# Selection from crystals that contain lutetium by band gap

Which of 13 crystals that contain lutetium has a band gap of 2.747 eV, within 0.100 eV? Candidates are calculated one after another with PBE in VASP.

The table below lists the formation energy of every candidate, as obtained in earlier calculations.

| candidate | structure | formation energy (eV/atom) |
|---|---|---|
| LuTiAl2O6 | P4/mmm | -2.695 |
| Lu6TaNbO14 | C2/m | -3.406 |
| LuAlSe3 | C2/m | -1.228 |
| Lu2InN3 | Immm | -1.154 |
| LuNbGe2O8 | I-4m2 | -2.301 |
| LaLuIr6B4 | P6/mmm | -0.646 |
| Lu2Ru3Si5 | Ibam | -0.813 |
| Lu2Y2S5O | C2 | -2.227 |
| Lu4S5O | Cm | -2.169 |
| Lu2AlGaO6 | C2/m | -2.946 |
| Lu2Y2S3O3 | C2 | -2.672 |
| LuScGa2O6 | P-3m1 | -2.725 |
| LuAlO3 | P3m1 | -3.124 |

Earlier results for crystals that contain lutetium show that those with a higher formation energy mostly have a smaller band gap. This is used to guide the choice of candidates. A band gap of 0.000 eV is obtained for LuTiAl2O6, the first candidate. The result is too low. Lu6TaNbO14, whose formation energy is lower at -3.406 eV/atom, follows and gives 3.062 eV. The linear estimate based on the last two results is a formation energy of -3.333 eV/atom. LuAlO3, with -3.124 eV/atom, is the closest candidate left, and 2.815 eV is obtained. This crystal is therefore the one that was sought, and the search ends.